We search 11 crystals of three elements for an effective hole mass of 0.28 mₑ within 0.07 mₑ. The effective hole mass of each candidate is calculated separately with r2SCAN+rVV10 in VASP 6.6.1. The structures were not relaxed with the method used here but with r2SCAN.

Previous calculations give the band gap of all candidates. They are shown in the following table.

| candidate | band gap (eV) |
|---|---|
| Si5SnC6 (R3) | 2.70 |
| HfSiO4 (I4_1md) | 3.93 |
| Al2InN3 (Cmc2_1) | 1.95 |
| BaAg2S2 (I4/mmm) | 1.33 |
| TiWO5 (Pm) | 1.67 |
| Ge2SeS (P4/nmm) | 0.71 |
| Al2CO (R-3m) | 1.19 |
| Al2CO (P-4m2) | 1.37 |
| Ca3SeS2 (P-6m2) | 2.28 |
| Bi2TeO6 (Cmce) | 2.00 |
| GaB4N5 (R3m) | 2.74 |

Among crystals of three elements, a larger band gap mostly goes with a larger effective hole mass. This is known from earlier results. We use it to choose the next candidate.

Candidate 1 is BaAg2S2. Its effective hole mass is 0.95 mₑ.

Since the value is too high, Ge2SeS is taken next for its smaller band gap of 0.71 eV. The result is 0.10 mₑ.

A straight line through the last two results puts the target at a band gap of about 0.84 eV. Of the remaining candidates, Al2CO (R-3m) comes nearest, with 1.19 eV. It gives 0.62 mₑ.

By the search rule and the results so far, the wanted crystal should have a band gap from 0.71 eV to 1.19 eV. Among the untried candidates, none has a band gap in this range. The search therefore ends here. The closest result is 0.10 mₑ, obtained for Ge2SeS.